## Density of InP (zinc blende) as a function of biaxial strain in the (110) plane

We determine, with PBEsol in VASP, the biaxial strain in the (110) plane at which InP (zinc blende) attains a density of 4.710 g/cm³ to within 0.010 g/cm³. Calculations are available only at -2, -1, 0, +1 and +2 %.

A first calculation at 0 % yields 4.766 g/cm³. The value is too high. Since stretching a crystal usually lowers its density, the next setting is +1 %, which gives 4.704 g/cm³. This is within tolerance, and the search ends.